This memo tracks a search through 15 crystals that contain nitrogen for a density of 6.89 g/cm³, within 0.30 g/cm³. Each candidate is run separately with SCAN in VASP 6.6.1. Here is the known mean atomic mass for every candidate.

| candidate | structure | mean atomic mass (u) |
|---|---|---|
| GaAlN2 | P-4m2 | 31.2 |
| ZrSi4GeN8 | F-43m | 27.7 |
| TaV2N3 | R32 | 54.1 |
| TiV2N | P4/nmm | 40.9 |
| In3BN4 | P3m1 | 51.4 |
| YInN2 | R-3m | 57.9 |
| V2W3N5 | P-6m2 | 72.3 |
| InN | zinc blende | 64.4 |
| ScGaN2 | P-4m2 | 35.7 |
| YGa2InN4 | I-4 | 49.9 |
| HfN | rock salt | 96.2 |
| AgAu2N | P4/mmm | 129.0 |
| Al3AsPN | P3m1 | 33.5 |
| HfNbN2 | P-6m2 | 74.9 |
| Zr2TiNb2N5 | R-3m | 48.6 |

Earlier results for crystals that contain nitrogen show that a higher mean atomic mass mostly goes with a higher density. We use that to guide the choice.

First up is HfNbN2, with a density of 11.21 g/cm³. The result is above target, so a lower mean atomic mass is called for. ScGaN2 has 35.7 u and comes out at 4.58 g/cm³. From the last two runs, a linear estimate suggests a mean atomic mass near 49.4 u. YGa2InN4 is closest among the rest at 49.9 u, and it comes out at 5.98 g/cm³. A straight line through the last two results puts the target at a mean atomic mass of about 59.1 u. Of the crystals left, YInN2 comes nearest, at 57.9 u, and it gives 7.09 g/cm³. The search is done, since this crystal is the match. Total: four runs.